At which biaxial strain in the (0001) plane does the mean nearest-neighbour distance of TaNbS4 (P-3m1) come to 2.486 Å, within 0.002 Å? We answer this with r2SCAN+D3(BJ) runs in the unnamed code. The setup allows runs at -2, -1, 0, +1 and +2 % and at no other settings.

At -2 % the calculation returns 2.452 Å.
We know that stretching a crystal usually moves its atoms apart. With the value too low, the next setting is 0 %, and it returns 2.469 Å.
Drawing a straight line through the last two points puts the target near +2.0 %. At +2 %, the nearest option, we obtain 2.486 Å.
That is within the tolerance. The search takes three runs in total.

All runs so far appear here in order:

| strain (%) | mean nearest-neighbour distance (Å) |
|---|---|
| -2 | 2.452 |
| 0 | 2.469 |
| 2 | 2.486 |